Which of 11 crystals that contain titanium has a density of 6.903 g/cm³, within 0.200 g/cm³? The density is calculated with AM05 in Quantum ESPRESSO, one candidate at a time.

Each candidate's mean atomic mass is already available, as the table shows.

\begin{tabular}{lr}
\hline
candidate & mean atomic mass (u) \\
\hline
Ti2N (CdI2 type) & 36.58 \\
TiPdSi (half-Heusler) & 60.79 \\
HfTiO4 (Cmmm) & 48.39 \\
TiCO4 (F-43m) & 20.65 \\
BaTiSe3 (P4mm) & 84.42 \\
TiAlFeCo (F-43m) & 47.41 \\
ZrTiO4 (F-43m) & 33.85 \\
TiSnO4 (Cmmm) & 38.43 \\
TiSiC2 (P-4m2) & 24.99 \\
TiRh (CsCl type) & 75.39 \\
TiO2 (rutile) & 26.62 \\
\hline
\end{tabular}

The choice is guided by earlier results for crystals that contain titanium, in which a higher mean atomic mass mostly comes with a higher density. For the first candidate, TiO2, the calculation gives 4.275 g/cm³. To bring the value up, we pick a crystal whose mean atomic mass is higher: HfTiO4, at 48.39 u. The result is 7.017 g/cm³. No further crystals need to be checked, since this one is within the tolerance of the target.